At which biaxial strain in the (0001) plane does TaSe2 (CdI2 type) have a Fermi velocity of 6.13 ×10⁵ m/s, to within 0.05 ×10⁵ m/s? Calculations with LDA in VASP 6.6.1 are used to answer this. At present, the calculations can be carried out at -2.25, -1.5, -0.75 and 0 % only.

A first run at -2.25 % comes out at 6.59 ×10⁵ m/s. Starting from an end setting gave a result that is too high. The search therefore proceeds in the one direction left open, to -1.5 %, where the result is 6.45 ×10⁵ m/s. From the last two runs, a straight line puts the target at about +0.21 %. Closest to that is 0 %, with a result of 5.97 ×10⁵ m/s. Next, -0.75 % is chosen as the setting nearest to -0.50 %, where a straight line through the last two runs meets the target. It gives 6.24 ×10⁵ m/s. No available setting gives a result within the tolerance. The target 6.13 ×10⁵ m/s falls between the results for -0.75 % and 0 %, two neighbours, and -0.75 % comes closest at 6.24 ×10⁵ m/s. Interpolating in a straight line gives about -0.44 %.